The biaxial strain in the (001) plane at which GaInP2 (P-4m2) reaches a given mean nearest-neighbour distance

Using PBEsol in Quantum ESPRESSO, we look for the biaxial strain in the (001) plane that gives GaInP2 (P-4m2) a mean nearest-neighbour distance of 2.432 Å, within 0.002 Å. Calculations are available only at the following settings: -2, -1, 0, +1 and +2 %.

The search starts at 0 %, where the calculation gives 2.418 Å. It helps here to recall that stretching a crystal usually moves its atoms apart. The value obtained so far is too low, so the next run uses +1 %, on the side this indicates, and yields 2.427 Å. By a linear estimate from the two latest runs the target lies at about +1.6 %, so the next run is made at +2 %, the nearest setting available. It gives 2.435 Å. No available setting reaches 2.432 Å within the tolerance. The target lies between the results for the neighbouring settings +1 % and +2 %, but neither result is close enough. The closer of the two is +2 %, with 2.435 Å. A straight line between the two results reaches the target at about +1.6 %.